# Which of the crystals that contain zirconium has the wanted elastic constant C13

Here we look for a crystal among 17 crystals that contain zirconium with an elastic constant C13 of 41.5 GPa, within 5.0 GPa, calculating the elastic constant C13 with MACE-MPA-0 in MACE candidate by candidate. From earlier calculations, the candidates have the following values of volume per atom.

| candidate | structure | volume per atom (Å³) |
|---|---|---|
| ZrHfN2 | P4/mmm | 11.940 |
| Zr5CN4 | I4/m | 12.368 |
| ZrSiSe | P4/nmm | 18.566 |
| ZrZn4Bi2P2 | P4/mmm | 23.314 |
| Zr3Mo2Si3 | P6_3/mcm | 17.022 |
| Mg2ZrTiO6 | P4/mmm | 12.723 |
| ZrTiWN3 | P3m1 | 10.736 |
| ZrMoN | P3m1 | 13.854 |
| ZrHf3N4 | P4/mmm | 11.799 |
| ZrMoCN | P3m1 | 11.650 |
| Zr2HfN3 | I4/mmm | 12.056 |
| ZrTaPb2O6 | P4/mmm | 14.269 |
| Zr2CuOs | P4/mmm | 17.717 |
| ZrNbSiC | R3m | 15.322 |
| Zr8Al2C3N3 | P-3m1 | 14.774 |
| Ba2Zr3PbO9 | P4/mmm | 15.253 |
| Ba2ZrHfP4 | P4mm | 29.146 |

Earlier results for crystals that contain zirconium show that those with a larger volume per atom mostly have a lower elastic constant C13, which helps guide the choice. The first crystal calculated is ZrHf3N4. Its elastic constant C13 is 160.3 GPa. Since the result is above the target, a crystal with a larger volume per atom comes next. ZrZn4Bi2P2, at 23.314 Å³, gives 42.5 GPa. The answer is ZrZn4Bi2P2, at 42.5 GPa. It took two runs to get there.